It is to be determined at which strain along [001] under uniaxial stress the uniaxial stress of Ni5Pt (Cmmm) reaches 1.3 GPa, within 0.2 GPa. This is answered by calculations with MEAM in LAMMPS 22 Jul 2025. Runs are possible at the following settings only: -2, -1, +1 and +2 %.

Starting at -2 %, the first result is -2.5 GPa.

Because more stretching needs more tensile stress and the current value is too low, -1 % is chosen for the next run. It yields -1.2 GPa.

A straight line through the last two runs reaches the target at about +0.9 %. The nearest available setting, +1 %, is used next and gives 1.2 GPa.

With this result inside the tolerance, the search is complete after three runs.